What we set out to find was the strain along [0001] under uniaxial stress that brought the mean nearest-neighbour distance of Si3Ge (P3m1) to 2.379 Å within 0.001 Å, using PBEsol calculations in VASP 6.6.1. Only the settings -1.6, -0.8, 0, +0.8 and +1.6 % are admissible for the calculations.

We opened with a run at -1.6 %. It returned 2.357 Å. At this point the value was too low. We knew that stretching a crystal usually moves its atoms apart, so we moved to 0 %, which gave 2.370 Å.

From the last two runs, a linear estimate gave about +1.11 %. We could not run exactly there, so we took +0.8 % and got 2.374 Å. We drew a straight line through the last two points, which hit the target near +1.80 %. We ran at +1.6 %, the closest setting we had, and got 2.379 Å. So we had hit the target within the tolerance and stopped.